### Searching crystals that contain phosphorus for a target effective electron mass

The aim is to find, among 11 crystals that contain phosphorus, one with an effective electron mass of 0.4 mₑ (tolerance 0.1 mₑ). Candidates are calculated one by one using PBEsol in GPAW. For each candidate, the minimum direct gap is already known from earlier calculations and is given here.

| candidate | structure | minimum direct gap (eV) |
|---|---|---|
| CsTlP2S6 | Imm2 | 1.611 |
| Al8Sb4AsP3 | R3m | 0.351 |
| Na2CuP | Cmcm | 0.736 |
| NaPCO | R3m | 3.208 |
| Ga2InAsP2 | Imm2 | 0.641 |
| CdHgPBr | Pmm2 | 1.070 |
| Ag3PS3 | R3c | 1.514 |
| Y2PF3 | Cmmm | 0.904 |
| B2SbP | P-4m2 | 0.656 |
| FePCl | Pmn2_1 | 0.607 |
| Mg3SbP | P3m1 | 0.743 |

Among crystals that contain phosphorus, a larger minimum direct gap has mostly gone with a larger effective electron mass in earlier results. The search used this as a guide.

1. CdHgPBr is calculated first and gives 0.2 mₑ.
2. As the result falls short of the target, the next candidate has a larger minimum direct gap. Ag3PS3 (1.514 eV) yields 0.4 mₑ.

This crystal is therefore the one sought, and the search ends here.